Task: find the biaxial strain in the (0001) plane that brings the mean nearest-neighbour distance of Co3NiSi4 (R3) to 2.3299 Å (tolerance 0.0030 Å). Method: WC, program: SIESTA 5.4.2. Only the following settings are available for calculation: -3, -1.5, 0, +1.5 and +3 %.

At 0 %, the first run yields 2.3149 Å.

The last result is too low, and stretching a crystal usually moves its atoms apart. Accordingly, +1.5 % is tried next. It yields 2.3295 Å. This meets the target 2.3299 Å within the tolerance. The search ends, having taken two runs.